In this part I wanted to find out which of 11 crystals that contain zinc has an effective electron mass of 0.31 mₑ, within 0.01 mₑ. I calculated the effective electron mass for one candidate at a time with LDA in SIESTA 5.4.2. All structures were taken from an earlier relaxation with PBE.

The following table shows the minimum direct gap of the candidates, as known from earlier calculations.

| candidate | structure | minimum direct gap (eV) |
|---|---|---|
| MgZnSi2O6 | Pmc2_1 | 4.452 |
| ZnCdSn2O4 | Imm2 | 1.322 |
| Ba2ZnHgO4 | P2 | 1.638 |
| MgZn2O3 | Cm | 1.487 |
| MgZn4O5 | Cm | 1.187 |
| ZnAl4CdO8 | F-43m | 3.103 |
| ZnIn2O4 | spinel | 1.087 |
| ZnSiO3 | R-3 | 3.868 |
| Mg2Zn2TeSe3 | P3m1 | 0.601 |
| MgZn4S5 | R3m | 2.142 |
| MgZnCd2Te4 | Cm | 0.868 |

Earlier results for crystals that contain zinc show that those with a larger minimum direct gap mostly have a larger effective electron mass. I used this to guide my choice.

I started with MgZn2O3, which gave 0.22 mₑ. Since the result was below the target, I moved to a larger minimum direct gap and tried MgZn4S5 (2.142 eV), which gave 0.17 mₑ. For MgZn4S5, the value went in the wrong direction, which shows that the minimum direct gap alone does not decide the result. I kept on with the search. Because the result was too low, I looked for a larger minimum direct gap and chose ZnSiO3 at 3.868 eV. I got 0.33 mₑ. To bring the result down, I went to ZnAl4CdO8, which has a smaller minimum direct gap (3.103 eV). Its result was 0.31 mₑ. So this is the crystal I was searching for, and I stopped at this point.